## Screening crystals of space group C2/m by minimum direct gap

One at a time, 10 crystals of space group C2/m are calculated with PBEsol in SIESTA until one has a minimum direct gap of 1.51 eV, within 0.10 eV. Crystal structures were relaxed with LDA before these calculations.

Known in advance for every candidate is its mean atomic mass, given here.

```
candidate,mean atomic mass (u)
Pb2SeS,131
Lu3In2N5,82
Zn3SnO4,47
Ga4Hg11P4Cl16,91
LiNbO3,30
Zn3CdO4,47
Al2O3,20
Y6ScInN8,50
CaZn3O4,38
MgZn3O4,36
```

Earlier results for crystals of space group C2/m show that those with a higher mean atomic mass mostly have a smaller minimum direct gap. This guides the choice here, though the rule is drawn from crystals of space group C2/m only.

Y6ScInN8 is calculated first and gives 0.63 eV. Too low. The next candidate should have a lower mean atomic mass, so MgZn3O4 (36 u) is tried. It gives 1.98 eV. Linear estimate from the last two results: a mean atomic mass of about 41 u. The closest remaining candidate is CaZn3O4, at 38 u. It gives 2.07 eV. CaZn3O4 does not follow the guide: its result is further off. Mean atomic mass alone does not decide the matter, and the search continues. Since the value is too high, Zn3SnO4 is chosen for its higher mean atomic mass of 47 u. Its result is 1.43 eV. This crystal is the one sought. The search is complete after four runs.